Finding the share of In replaced by Al that gives InAs (zinc blende) a set volume per atom

Task: find the share of In replaced by Al at which InAs (zinc blende) has a volume per atom of 25.99 Å³ ± 0.30 Å³, using SevenNet-l3i5 in SevenNet 0.13.0. Only 0, 25, 50, 75 and 100 % are available as settings for the runs.

We start at 0 % and obtain 29.67 Å³. Since the first run, at an extreme setting, came out too high, the search can only move in one direction. 25 % is next and yields 28.04 Å³.

A straight line through the last two results points to roughly 56 %. We take 50 %, the nearest setting available, and get 26.54 Å³. The change helped but was not enough. At 75 %, further along, the result is 25.07 Å³. Result: no suitable setting. The target 25.99 Å³ falls between the results of the adjacent settings 50 % and 75 %, both outside the tolerance. Best is 50 %, with 26.54 Å³, and a linear estimate gives about 59 %.